The question was which of 9 crystals of space group Pmmm that contain chlorine had a density of states near the Fermi level of 0.234 states/eV per atom, within 0.010 states/eV per atom. We calculated the density of states near the Fermi level one candidate at a time, with PBEsol in GPAW. Each candidate came with a known mean atomic mass, shown below.

```
candidate,mean atomic mass (u)
Sn2NClF4,45.36
Fe2NClF2,33.19
Ru2NClF2,48.27
Y2PCl2F,49.78
Cr2NClF2,31.91
Ti2NClF2,30.53
Mn2NClF2,32.89
Y2PICl2,67.76
Y2PBrCl2,59.93
```

We relied on a trend seen in crystals of space group Pmmm that contain chlorine. Where the mean atomic mass was higher, the density of states near the Fermi level was mostly lower. The next candidate was picked on that basis. The search began with Ru2NClF2, which gave 0.524 states/eV per atom. That was too high. So a crystal with a higher mean atomic mass came next: Y2PICl2, with 67.76 u. It gave 0.236 states/eV per atom. This was the one. It met the target of 0.234 states/eV per atom, and the search ended after two runs.